### Picking from crystals that contain calcium by shear modulus

Candidates are 11 crystals that contain calcium. Want shear modulus at 47.28 GPa, within 2.00 GPa. PBEsol in the unnamed plane-wave code, one at a time. Each candidate already has a calculated formation energy. The values are below.

\begin{tabular}{lrr}
\hline
candidate & structure & formation energy (eV/atom) \\
\hline
CaLa2MnO6 & R-3 & -2.941 \\
CaCu2S2 & I4/mmm & -0.907 \\
CaPbCl4 & R-3m & -1.817 \\
Ca2AuBrO2 & R-3m & -2.114 \\
Ca3VO4 & Pm-3m & -2.617 \\
CaMg2ZnCd2Se6 & Cm & -0.968 \\
Ca2LaRuO6 & R-3 & -2.428 \\
CaHgSO & P6\_3mc & -1.473 \\
Ca3Ag3AsP2 & P-62m & -0.816 \\
Ca3SiTe & P-6m2 & -0.778 \\
SrCa & R-3m & 0.023 \\
\hline
\end{tabular}

Among crystals that contain calcium, earlier results link a higher formation energy to a lower shear modulus in most cases. The choice follows this.

1. Started with Ca2AuBrO2. Got 22.87 GPa.
2. Too low a result points to a lower formation energy, and CaLa2MnO6, at −2.941 eV/atom, is calculated next, yielding 48.72 GPa.

That matches the target of 47.28 GPa. This is the crystal we looked for.